## Finding the pressure that gives La2ScGaO6 (P4/mmm) a set lattice parameter a

Task: find the pressure at which the lattice parameter a of La2ScGaO6 (P4/mmm) reaches 3.8975 Å within 0.0060 Å, using LDA calculations in Quantum ESPRESSO. The calculations can be run at 0, 5, 10 and 20 GPa and at no other setting.

The first run, at 0 GPa, gives 3.9329 Å. So far the value is too high, and pressure usually shortens the lattice parameters. This points to 10 GPa, giving 3.8716 Å.

Drawing a straight line through the last two results gives roughly 5.8 GPa. The closest setting, 5 GPa, yields 3.9005 Å. This is within the tolerance of the target, so the search ends.